### Searching crystals of the CsCl type for a given density

The search covers 10 crystals of the CsCl type and seeks a density of 15.18 g/cm³, within 0.50 g/cm³. Each step is one PBE calculation in VASP.

For all candidates, the mean atomic mass is already available:

\begin{tabular}{lr}
\hline
candidate & mean atomic mass (u) \\
\hline
RbSi & 56.78 \\
HfB & 94.65 \\
WBi & 196.41 \\
BF & 14.90 \\
SiBr & 53.99 \\
FeO & 35.92 \\
TiB & 29.34 \\
CdOs & 151.32 \\
ZrB & 51.02 \\
BeS & 20.54 \\
\hline
\end{tabular}

The choice uses a trend from earlier results for crystals of the CsCl type: where the mean atomic mass is higher, the density is mostly higher. The first candidate is SiBr. Its density comes out as 4.10 g/cm³. To raise the result, the next crystal has a higher mean atomic mass: WBi, 196.41 u, giving 16.01 g/cm³. The result is above the target. A lower mean atomic mass is needed, so CdOs (151.32 u) comes next and gives 14.86 g/cm³. The search is over: this is the crystal sought. Total: three runs.